Among 11 crystals that contain aluminium, the one with a band gap of 1.030 eV, within 0.200 eV, was sought. The band gap was calculated for one candidate at a time at the HSE06@PBE level with GPAW. All calculations were performed on geometries previously relaxed with PBEsol. Values of the mean atomic mass, available for all candidates beforehand, are collected below.

```
candidate	structure	mean atomic mass (u)
Al3GaSb4	P3m1	79.7
GaAlP2	P2/m	39.7
Al3GaF12	Im-3m	23.7
Zn2Al3GaO8	Cm	29.2
Al2GaSb2P	Cm	66.4
AlBN2	Pmc2_1	16.5
Al2In4AsP5	Pm	61.9
Al3AsP2	Cc	36.3
Al2In3N5	Cm	46.8
Al2InN3	Cc	35.1
Al2Ga2GeO8	Cm	30.3
```

The choice of the next candidate was based on earlier results for crystals that contain aluminium, according to which a higher mean atomic mass is mostly accompanied by a smaller band gap.

1. Initially, GaAlP2 was calculated, and its band gap was found to be 1.295 eV.
2. Since the value exceeded the target, Al2In3N5, with a higher mean atomic mass of 46.8 u, was calculated next, yielding 1.740 eV.
3. The result for Al2In3N5 moved away from the target, contrary to the rule of thumb, which indicates that the mean atomic mass is not the only factor. The search was nevertheless continued. As the value was too high, Al2In4AsP5 was taken next because of its higher mean atomic mass of 61.9 u. A value of 1.827 eV was obtained.
4. The value for Al2In4AsP5 runs against the assumed trend and lies further from the target, which shows that more than the mean atomic mass is involved. Further candidates were considered. A crystal with a higher mean atomic mass was required, since the result was too high. For Al2GaSb2P, with 66.4 u, the calculation yielded 1.335 eV.
5. The result lay above the target. Accordingly, a candidate with a higher mean atomic mass was selected, namely Al3GaSb4 (79.7 u), which gave 1.067 eV.

Since this result lies within the tolerance, the search was concluded with this crystal.